Among 11 crystals that contain tin, one with a mean nearest-neighbour distance of 1.9010 Å, within 0.0100 Å, is wanted. The calculations are done with rigid-ion Morse in LAMMPS, candidate by candidate. For every candidate, the mean atomic mass is already known. It is given in the following table.

```
candidate,mean atomic mass (u)
MgZnSiSnO6 (R3),33.25
Mg2TiSn3O10 (Cm),38.29
Ca2TiSnO6 (P4/mmm),34.27
Sr2ZrSnO6 (P4/m),48.12
CaMnSnO4 (Imma),39.67
Ba4TiSnO8 (C2/m),60.28
GeSnO4 (P2_12_12),42.56
ZrSiGeSnO8 (P-1),36.55
Ba3ZrSn2O9 (Cmmm),58.98
SiGeSn6O16 (Immm),44.54
ZrSnO4 (I4_1/a),45.66
```

Earlier results for crystals that contain tin show that those with a higher mean atomic mass mostly have a larger mean nearest-neighbour distance. We use this to guide the choice of the next candidate.

First, we calculate Ba4TiSnO8. The result is 2.2073 Å. The value lies above the target. We therefore choose a crystal with a lower mean atomic mass, namely CaMnSnO4 (39.67 u), which gives 2.0969 Å. Since the result is above the target, we look for a lower mean atomic mass. MgZnSiSnO6, at 33.25 u, gives 1.8962 Å. This crystal is the one we were looking for, so the search ends after three runs.